Screening crystals that contain tin by band gap

This part records a search among 12 crystals that contain tin for a band gap of 2.5 eV, within 0.1 eV. Each candidate was calculated on its own with r2SCAN in the unnamed code.

The mean atomic mass of each candidate was already known. I list it below.

| candidate | mean atomic mass (u) |
|---|---|
| Al2Cd3SnO8 (Cm) | 45.56 |
| CdCu2SnTe4 (Aem2) | 108.58 |
| ZrSiGeSnO8 (Imm2) | 36.55 |
| InAg2Sn (P4/mmm) | 112.32 |
| Sn4Te3S5 (R3m) | 84.83 |
| Si2Sn2Se7S (P1) | 73.20 |
| In3Sn (C2/m) | 115.79 |
| GeSn3O8 (Pmmm) | 46.40 |
| CoAuSn (I4/mmm) | 124.87 |
| GeSn2Te3 (P-3m1) | 115.47 |
| Ba2ZrSnO6 (P4/mmm) | 58.06 |
| Sr2RuSnO6 (I4/m) | 49.10 |

For crystals that contain tin, the earlier data suggest a pattern: the mean atomic mass and the band gap mostly move in opposite directions. So when I needed a smaller band gap, I looked at candidates with a higher mean atomic mass.

The first candidate was CdCu2SnTe4. Its band gap came out as 0.0 eV.

To bring the value up, I turned to a crystal with a lower mean atomic mass. That was ZrSiGeSnO8, at 36.55 u, which gave 2.8 eV.

The last two results place the target at a mean atomic mass of about 44.27 u on a straight line. Nearest among the remaining crystals is Al2Cd3SnO8 (45.56 u), which gave 1.4 eV.

The search ended with no crystal found. From the rule I followed and the values collected so far, I expected the mean atomic mass of the wanted crystal to fall between 36.55 u and 45.56 u. No candidate left untried has a mean atomic mass in that interval. Of the crystals I did compute, ZrSiGeSnO8 came closest, with 2.8 eV.